Selecting crystals that contain sulfur by their effective electron mass: a worked example

The question is which of 10 crystals that contain sulfur reaches an effective electron mass of 0.72 mₑ, to within 0.02 mₑ. Each candidate is calculated separately with LDA, using GPAW.

From earlier calculations, the minimum direct gap of every candidate is already known:

```json
[
  {"candidate": "ZnHgS2 (P6_3mc)", "minimum direct gap (eV)": 0.4},
  {"candidate": "Zn6Te2SeS3 (P3m1)", "minimum direct gap (eV)": 0.3},
  {"candidate": "GaBiSO6 (P312)", "minimum direct gap (eV)": 2.4},
  {"candidate": "CsLaS2 (R-3m)", "minimum direct gap (eV)": 2.3},
  {"candidate": "Al2SeS (P-6m2)", "minimum direct gap (eV)": 2.2},
  {"candidate": "Ga2In2Se3S (P3m1)", "minimum direct gap (eV)": 0.6},
  {"candidate": "Mo2SeS3 (P3m1)", "minimum direct gap (eV)": 1.4},
  {"candidate": "AuCSN (P6_3mc)", "minimum direct gap (eV)": 0.9},
  {"candidate": "In2SeS (Pmn2_1)", "minimum direct gap (eV)": 1.2},
  {"candidate": "Zn8Te2Se3S3 (P3m1)", "minimum direct gap (eV)": 0.3}
]
```

The choice is guided by earlier results for crystals that contain sulfur. In these, the crystals with a larger minimum direct gap mostly also have a larger effective electron mass. The first calculation is for CsLaS2 and gives 0.53 mₑ. To raise the result, we choose a larger minimum direct gap. The candidate GaBiSO6 (2.4 eV) gives 0.71 mₑ. The result lies within the tolerance around the target, which makes this crystal the answer to the search.